The goal is a minimum direct gap of 5.5 eV for Al2O3 (R-3c), with a tolerance of 0.1 eV. We vary the biaxial strain in the (0001) plane and calculate each case with LDA in GPAW 26.7.0. These results rest on structures relaxed with PBEsol, which is another method than the one used here. Not every setting can be computed. The runs are limited to -2, -1, 0, +1 and +2 %.

The search begins at 0 %, and this run gives 6.1 eV. We are above the target so far. To learn which way to go, we calculate at -2 % as well, which gives 6.4 eV.

The last change went the wrong way. The next setting, +1 %, lies on the other side and yields 5.8 eV. Following the straight line through the last two runs leads to about +2.5 %. So the next run is at +2 %, which yields 5.5 eV. That is close enough to 5.5 eV, and we can stop here.